Selection of crystals of space group P4/mmm with a given effective electron mass

Which of 8 crystals of space group P4/mmm has an effective electron mass of 0.135 mₑ, within 0.020 mₑ? The effective electron mass is calculated with r2SCAN in GPAW 26.7.0, one candidate at a time. Structural relaxation was done separately, with PBE, before these calculations.

The following table gives each candidate with its band gap, taken from earlier calculations.

```
candidate   band gap (eV)
Sr2ZrTiO6             2.8
CsKAu2                0.5
CsRbSn2Br6            0.8
Ba3ZnP2S              0.6
Ba3Ti2SnO9            2.1
ScInN2                0.8
CsTlIBr               3.1
Rb4SeS                2.2
```

Among crystals of space group P4/mmm, a larger band gap has mostly gone with a larger effective electron mass in earlier results, and the search uses this as a guide.

For the first candidate, CsTlIBr, the effective electron mass comes out as 0.488 mₑ.

The value is too high, so we turn to CsRbSn2Br6, whose band gap is smaller at 0.8 eV. Its result is 0.143 mₑ.

The crystal matches the target value 0.135 mₑ within the tolerance, which ends the search.